Crystals that contain zinc: search for a given formation energy

Among 10 crystals that contain zinc, we looked for a formation energy of -0.31 eV/atom to within 0.05 eV/atom, calculating one candidate at a time with PBEsol+D3(BJ) in GPAW. The table below lists the mean nearest-neighbour distance of each candidate, taken from earlier calculations.

| candidate | structure | mean nearest-neighbour distance (Å) |
|---|---|---|
| Zn2SeS | R3m | 2.33 |
| ZnSnO2 | I4mm | 2.08 |
| LaZn5 | P6/mmm | 2.65 |
| ZnTe | P6_422 | 2.62 |
| Zn3BeTe4 | P3m1 | 2.52 |
| Zn4TeSe2S | P3m1 | 2.39 |
| MgZnF4 | Cmmm | 1.99 |
| Zn3BeSe4 | P3m1 | 2.34 |
| LiZn | Fd-3m | 2.57 |
| ZnHgS2 | P-4m2 | 2.36 |

Among crystals that contain zinc, a larger mean nearest-neighbour distance had mostly gone with a higher formation energy in earlier results, and we chose candidates accordingly.

1. We started with ZnTe, which gave -0.23 eV/atom.
2. This was too high, so a crystal with a smaller mean nearest-neighbour distance came next: LiZn, whose mean nearest-neighbour distance is 2.57 Å. It gave -0.21 eV/atom.
3. For LiZn, the value moved away from the target, which showed that the mean nearest-neighbour distance was not the only factor. We carried on with the search. Since the result was too high, we chose Zn3BeTe4, with a smaller mean nearest-neighbour distance (2.52 Å). Its result was -0.29 eV/atom.

That matched the target of -0.31 eV/atom, and no further crystals were checked.